What pressure gives Au (fcc) a Fermi velocity of 13.39 ×10⁵ m/s, within 0.01 ×10⁵ m/s? PBEsol calculations in Quantum ESPRESSO provide the answer. Calculations are available only at 0, 1.5, 3, 4.5 and 6 GPa.

At 4.5 GPa, the first run gives 13.50 ×10⁵ m/s. The result lies above the target, and one run cannot tell which way to move. Trying 1.5 GPa gives 13.43 ×10⁵ m/s. A straight line through the last two runs reaches the target at about −0.2 GPa. The nearest available setting, 0 GPa, gives 13.39 ×10⁵ m/s. This meets the target of 13.39 ×10⁵ m/s within the tolerance after three runs.